**A search among crystals that contain gallium for a chosen band gap**

Goal: a band gap of 1.8 eV, to within 0.2 eV. The candidates are 13 crystals that contain gallium. HSE06 calculations in VASP are run for one at a time. Before these calculations, the crystal structures had been relaxed with another method, PBEsol.

Each candidate comes with a known mean atomic mass:

| candidate | structure | mean atomic mass (u) |
|---|---|---|
| LiGaAs2O7 | C2 | 31 |
| GaAg2BTe3Se | P1 | 95 |
| Ga2In2As3P | Pm | 78 |
| Y2GaInO6 | R3 | 46 |
| GaBSbAs | P3m1 | 69 |
| ScGaP2O8 | P-4 | 25 |
| LiGaO2 | R-3m | 27 |
| GaInHgTe4 | Aem2 | 128 |
| Ga4Tl4TeSe2S5 | Pm | 96 |
| Ga2In2Bi3P | Pmm2 | 128 |
| AlGa4As3P2 | R3m | 59 |
| GaInSbP | Cm | 84 |
| GaBiO3 | P6_3/mmc | 65 |

A rule from earlier results applies to crystals that contain gallium. Those with a higher mean atomic mass mostly have a smaller band gap. So the mean atomic mass guides the choice.

We start with ScGaP2O8. The result is 6.9 eV. Too high. We move to a higher mean atomic mass and pick Ga4Tl4TeSe2S5 (96 u). The result is 1.0 eV. By a straight line through the last two points, the target needs a mean atomic mass near 86 u. GaInSbP is closest, at 84 u, and gives 1.1 eV. Too low. We move to a lower mean atomic mass and pick GaBSbAs (69 u). The result is 0.0 eV. For GaBSbAs, the value went the wrong way. So mean atomic mass alone does not decide the result. We continue. A value that is too low calls for a lower mean atomic mass, so Y2GaInO6, whose mean atomic mass is 46 u, is calculated next, giving 4.5 eV. A straight line through the last two results puts the target at a mean atomic mass of about 60 u. Of those left, AlGa4As3P2 comes nearest, at 59 u. It gives 1.8 eV. This is within the tolerance. It is the crystal we were looking for.